Which of the lead-doped crystals has the wanted change in volume per atom

Which of 12 lead-doped crystals has a change in volume per atom of 3.844 %, within 0.200 %? The change in volume per atom is calculated with MACE-MPA-0+D3(BJ) in MACE, one candidate at a time.

The table below lists the distance to the site's neighbours of each candidate, taken from earlier calculations.

\begin{tabular}{lrrr}
\hline
candidate & crystal structure & defect & mean distance to neighbours (Å) \\
\hline
BiSb3Te3S3 & R3m & Pb-doped, cell of 30 atoms & 2.939 \\
Bi5SbSe6 & P3m1 & Pb-doped, cell of 36 atoms & 3.074 \\
Bi2Sb2Te5S & Cm & Pb-doped, cell of 30 atoms & 3.182 \\
Ga3InSe2S2 & P3m1 & Pb-doped, cell of 32 atoms & 2.629 \\
Al2GaInO6 & R3 & Pb-doped, cell of 40 atoms & 2.217 \\
AlInO3 & R32 & Pb-doped, cell of 40 atoms & 2.260 \\
LaYAl2O6 & R32 & Pb-doped, cell of 40 atoms & 2.141 \\
ZnGa2O4 & spinel & Pb-doped, cell of 28 atoms & 2.212 \\
InSe & R3m & Pb-doped, cell of 28 atoms & 2.798 \\
MnAlFe2 & Immm & Pb-doped, +0.75\% biaxial strain in the (100) plane, cell of 32 atoms & 2.568 \\
Al4AsP3 & Amm2 & Pb-doped, cell of 32 atoms & 2.634 \\
CdGeP2 & I-42d & Pb-doped, cell of 32 atoms & 2.606 \\
\hline
\end{tabular}

For lead-doped crystals, earlier results indicate that the change in volume per atom is mostly smaller where the distance to the site's neighbours is larger, which informs the choice of candidate. The first candidate is Pb-doped AlInO3, with a change in volume per atom of 1.141 %. Pb-doped LaYAl2O6 follows, as its distance to the site's neighbours of 2.141 Å is smaller and the last result was too low. The result is 4.852 %. The last two results, joined by a straight line, suggest a distance to the site's neighbours near 2.173 Å. Next is Pb-doped ZnGa2O4 (2.212 Å), the closest remaining, with 4.196 %. A straight line through the last two results puts the target at a distance to the site's neighbours of about 2.250 Å. Of those left, Pb-doped Al2GaInO6 comes nearest (2.217 Å), and it gives 3.727 %. This matches the target of 3.844 % within the tolerance, and after four runs the crystal sought has been found.